A hunt through crystals of space group I4mm for a target Fermi velocity

The search is for one of 8 crystals of space group I4mm with a Fermi velocity of 7.9 ×10⁵ m/s, give or take 0.4 ×10⁵ m/s. Each candidate is calculated in turn with PBE in VASP.

The volume per atom of every candidate is known from previous calculations. Here they are:

| candidate | volume per atom (Å³) |
|---|---|
| NiWGe | 14.055 |
| SnP | 22.727 |
| TaWMo | 16.548 |
| MoSiC | 12.027 |
| SnSb | 31.070 |
| CoCuPt | 13.040 |
| InAuSn | 23.800 |
| SnAs | 25.597 |

Earlier results for crystals of space group I4mm offer a useful guide: those with a larger volume per atom mostly have a higher Fermi velocity as well. The first candidate is SnP, with a Fermi velocity of 13.0 ×10⁵ m/s. The value lies above the target. A crystal with a smaller volume per atom should help, so NiWGe (14.055 Å³) is next, giving 3.0 ×10⁵ m/s. A linear estimate from the last two results points to a volume per atom near 18.304 Å³. Of those still untested, TaWMo is closest at 16.548 Å³, and it comes out at 8.0 ×10⁵ m/s. With 8.0 ×10⁵ m/s, TaWMo is within range of 7.9 ×10⁵ m/s, and the search ends after three runs.